A density of 5.89 g/cm³, within 0.20 g/cm³, is wanted from one of 9 crystals that contain aluminium. Calculations with MACE-MPA-0 in MACE test the candidates one after another. The mean atomic mass of every candidate is known in advance. It is listed below.

| candidate | mean atomic mass (u) |
|---|---|
| AlCoGe (Imma) | 53 |
| GaAlP2 (Cm) | 40 |
| Mg2Al3InO8 (Cm) | 27 |
| AlCuPt (Fmmm) | 95 |
| La3Al3N2O6 (Cm) | 44 |
| Al7InP8 (P-3m1) | 34 |
| NbAlWC (P6_3mc) | 79 |
| LaYAl2O6 (R32) | 38 |
| YScAl2O6 (R32) | 28 |

In crystals that contain aluminium, a higher mean atomic mass tends to come with a higher density. Earlier results show this, and it steers the next pick. The first candidate is GaAlP2. Its density comes out as 3.15 g/cm³. Since the value is too low, the next candidate has a higher mean atomic mass. That is NbAlWC, with 79 u. Its result is 9.49 g/cm³. Assuming a straight line through the last two results, the target lies at a mean atomic mass of about 57 u. We pick AlCoGe, whose mean atomic mass of 53 u is closest, and get 5.91 g/cm³. This crystal fits. No further candidate is needed.